The task is to find the strain along [11-20] under uniaxial stress at which the mean nearest-neighbour distance of YHSe (P-6m2) reaches 2.419 Å, to within 0.001 Å. Calculations with PBEsol in GPAW are used to answer it. The settings that can be calculated are 0, +0.8, +1.6 and +2.4 %. Values in between cannot be run.

At +1.6 % the result is 2.422 Å. This is too high, and a single run does not show which way to go, so a second run was made at 0 %. It gives 2.429 Å.

A straight line through the last two runs reaches the target at about +2.29 %. The nearest available setting is +2.4 %, which gives 2.419 Å. That lies within tolerance, and no further runs are needed.